Finding the pressure that gives Ti (P6/mmm) a chosen Young's modulus

Calculations with PBEsol in VASP 6.6.1 locate the pressure at which the Young's modulus of Ti (P6/mmm) comes to 169.9 GPa, accepting a deviation of 1.0 GPa. We compute this quantity only at 0, 3, 6 and 12 GPa.

A first calculation at 0 GPa gives 163.7 GPa. Because the first run sits at an extreme setting and its value falls short of the target, every remaining candidate lies on one side. The next run uses 3 GPa and yields 169.9 GPa. With this value inside the tolerance around the target of 169.9 GPa, the search concludes.